A search among crystals that contain lead for a chosen volume per atom

Of 9 crystals that contain lead, the aim was to identify one with a volume per atom of 36.1 Å³, to within 0.7 Å³. The volume per atom was obtained with PBE in VASP, candidate by candidate. For all candidates, the mean atomic mass had already been established. It is listed below.

| candidate | structure | mean atomic mass (u) |
|---|---|---|
| PbF2 | R3m | 81.73 |
| Tl2Pb | antifluorite | 205.32 |
| PbB | rock salt | 109.00 |
| Sn3PbS4 | P1 | 86.45 |
| Pb3O2 | P-3m1 | 130.72 |
| PbTe | Cmcm | 167.40 |
| SnPb3O4 | I4mm | 100.54 |
| Pb3Se | R-3c | 175.14 |
| Zn2Pb | P-3m1 | 112.65 |

In selecting candidates, I relied on the trend found earlier for crystals that contain lead: those with a higher mean atomic mass mostly showed a larger volume per atom.

For the first candidate, Pb3Se, the calculation gave a volume per atom of 32.0 Å³. Since the result was too low, the next candidate was chosen with a higher mean atomic mass. This was Tl2Pb (205.32 u), which gave 36.5 Å³. This crystal met the target within the tolerance, which concluded the search after two runs.